# Which of the crystals of space group Cm has the wanted formation energy

We want a crystal with a formation energy of -0.555 eV/atom, to within 0.060 eV/atom, from a list of 12 crystals of space group Cm. The calculations, with PBEsol in VASP, go one candidate at a time.

Here is the volume per atom for each candidate, as found in earlier calculations.

```
candidate      volume per atom (Å³)
ZnGaCuS3                      18.64
In8AsP7                       25.89
LiCu2Ag2Cl5                   20.93
Al3B3PN5                      10.34
ZnCdHg4Te6                    33.32
ZrHfSi3Ge                     16.47
AlGa2B3N6                      8.43
MgZnCd2Hg2O6                  15.07
Sc5AlN6                       12.65
Zn4Be2Te2Se3S                 21.81
HfIn2SiO7                     13.52
Zn2CdSn3O6                    16.79
```

Previous results for crystals of space group Cm point to a pattern. Those with a larger volume per atom tend to have a higher formation energy, and this pattern steers the search.

The first candidate is ZnCdHg4Te6, whose formation energy comes out at -0.220 eV/atom.

To bring the value down toward the target, we take In8AsP7, with a smaller volume per atom of 25.89 Å³. Its result is -0.096 eV/atom.

Contrary to what the volume per atom suggested, In8AsP7 takes the result further from the target. The rule of thumb has its limits, and we carry on. To bring the value down toward the target, we take LiCu2Ag2Cl5, with a smaller volume per atom of 20.93 Å³. Its result is -0.681 eV/atom.

A straight line through the last two results puts the target at a volume per atom of about 22.00 Å³. Of the candidates left, Zn4Be2Te2Se3S comes nearest (21.81 Å³), and it gives -0.546 eV/atom.

The target of -0.555 eV/atom has now been reached closely enough, and this crystal ends the search after four runs.